## Dependence of the mean nearest-neighbour distance of Sc4InN5 (C2/m) on strain along [001] under uniaxial stress

Calculations with PBEsol in VASP 6.6.1 are used to locate the strain along [001] under uniaxial stress at which the mean nearest-neighbour distance of Sc4InN5 (C2/m) equals 2.220 Å to within 0.001 Å. Runs are available only at -1.6, -0.8, 0, +0.8 and +1.6 %.

The search starts at 0 %, where the value is 2.212 Å.

Because stretching a crystal usually moves its atoms apart, a value that is too low calls for a move toward +0.8 %. That run gives 2.215 Å.

The last two results, joined by a straight line, point to about +2.13 %. We run the nearest available setting, +1.6 %, and obtain 2.219 Å.

This meets the target of 2.220 Å within the allowed deviation. No further runs are needed.